Finding the pressure that gives AlCo (CsCl type) a chosen density

Using PBE in GPAW 26.7.0, we look for the pressure that brings the density of AlCo (CsCl type) to 6.55 g/cm³, within 0.03 g/cm³. You may choose only among 0, 5, 10, 15 and 20 GPa, since no other settings can be run.

The first run, at 0 GPa, gives 6.12 g/cm³. To correct a value that is too low, we use the fact that pressure raises the density. This leads to 5 GPa, and the run gives 6.28 g/cm³.

A straight line through the last two runs reaches the target at about 13.4 GPa. The nearest available setting is 15 GPa, which gives 6.57 g/cm³. This is within the tolerance, so the search ends after three runs.